**A search of crystals of space group P4/mmm that contain fluorine for a specified shear modulus**

From 12 crystals of space group P4/mmm that contain fluorine, a crystal is to be identified whose shear modulus is 36 GPa, within 2 GPa. The shear modulus is obtained one candidate at a time from SevenNet-l3i5 calculations in SevenNet 0.13.0.

Earlier calculations provide the mean nearest-neighbour distance for every candidate, as shown below.

| candidate | mean nearest-neighbour distance (Å) |
|---|---|
| RbKMg2F6 | 2.21 |
| TaTeF2 | 2.22 |
| CdPbF4 | 2.45 |
| NaCuF2 | 2.28 |
| CsPbIF2 | 2.88 |
| NbSF2 | 2.15 |
| NaNb4O5F | 2.18 |
| Mg2SnPF3 | 2.42 |
| NbSe2F | 2.30 |
| NbSeF2 | 2.18 |
| NbTeF2 | 2.24 |
| Al2GaF9 | 1.83 |

The choice is guided by earlier results for crystals of space group P4/mmm that contain fluorine: where the mean nearest-neighbour distance is larger, the shear modulus mostly takes a smaller value.

The first crystal calculated is NaCuF2, with a result of 14 GPa. The value is too low. Taking NbSF2 next, whose mean nearest-neighbour distance is 2.15 Å and thus smaller, gives 39 GPa. Since the value is too high, a candidate with a larger mean nearest-neighbour distance is chosen, namely NaNb4O5F (2.18 Å). The calculation gives 57 GPa. For NaNb4O5F, the result moved in the wrong direction, which shows that the mean nearest-neighbour distance is not the sole guide. The search is continued. As the value exceeds the target, the next candidate should have a larger mean nearest-neighbour distance. This is NbTeF2, at 2.24 Å, which gives 34 GPa. As this agrees with the target value of 36 GPa within the tolerance, this crystal is the one sought.